### Mean nearest-neighbour distance screening across crystals that contain indium

Calculations with HISS in the unnamed plane-wave code, done one candidate at a time, were used to find which of 13 crystals that contain indium has a mean nearest-neighbour distance of 2.55 Å, within 0.02 Å.

Candidates with their known mean atomic mass:

\begin{tabular}{lr}
\hline
candidate & mean atomic mass (u) \\
\hline
LuIn3C3 (P6\_3/mmc) & 79.35 \\
GaIn6P7 (R3) & 69.68 \\
InAg5 (P-62m) & 109.03 \\
AlIn6Sb7 (R3) & 112.02 \\
ScIn3C3 (P6\_3/mmc) & 60.78 \\
InAs (zinc blende) & 94.87 \\
InPd5 (P-62m) & 107.82 \\
GaIn6As7 (R3) & 91.65 \\
GaIn6Sb7 (R3) & 115.07 \\
AlGa4InN6 (Cmmm) & 42.06 \\
LiInSe2 (I4\_1/amd) & 69.93 \\
YIn3C3 (P6\_3/mmc) & 67.06 \\
InCu5 (P-62m) & 72.09 \\
\hline
\end{tabular}

Earlier results for crystals that contain indium show that those with a higher mean atomic mass mostly have a larger mean nearest-neighbour distance. That guides the choice here.

First candidate: ScIn3C3, with a mean nearest-neighbour distance of 2.25 Å. Too low, so next a crystal with a higher mean atomic mass: InAs (94.87 u), which gives 2.63 Å. Fitting a line through the last two results gives a mean atomic mass of roughly 87.69 u. Of the remaining crystals, GaIn6As7 comes closest with 91.65 u, and gives 2.56 Å. This crystal meets the target within the tolerance. Total: three runs.